Which of 11 crystals of three elements has a volume per atom of 13.02 Å³, within 0.50 Å³? We calculate the volume per atom one candidate at a time with PBE+U in VASP 6.6.1. Each candidate's mean atomic mass is available beforehand:

| candidate | structure | mean atomic mass (u) |
|---|---|---|
| Gd2NiB10 | Pbam | 37.0 |
| Li3Mn2F7 | C2/c | 22.0 |
| GdPt4P6 | C2/c | 102.1 |
| Eu4Rh7As6 | Im-3m | 104.6 |
| LuV3O9 | P2_1/m | 36.3 |
| SrCr3O7 | Pmmn | 32.3 |
| GeFe2O4 | I4_1/amd | 35.5 |
| Sr2NiF6 | Cmce | 38.7 |
| Ca3Cr2O7 | Cmc2_1 | 28.0 |
| Gd2In17Ru4 | I-42m | 116.1 |
| Gd2Zr3Ge3 | Amm2 | 100.8 |

For crystals of three elements, earlier results link a higher mean atomic mass mostly to a larger volume per atom. This guides the selection.

1. GdPt4P6 is tried first, with a volume per atom of 17.40 Å³.
2. Since the value lies above the target, we turn to Gd2NiB10, whose mean atomic mass is lower at 37.0 u. It gives 9.94 Å³.
3. The value is too low. Sr2NiF6, with a higher mean atomic mass (38.7 u), gives 15.43 Å³.

No untried candidate has a mean atomic mass between 37.0 u and 38.7 u, the interval implied by the results so far and by the rule guiding the search. The search therefore ends without a match. The closest result is 15.43 Å³, for Sr2NiF6.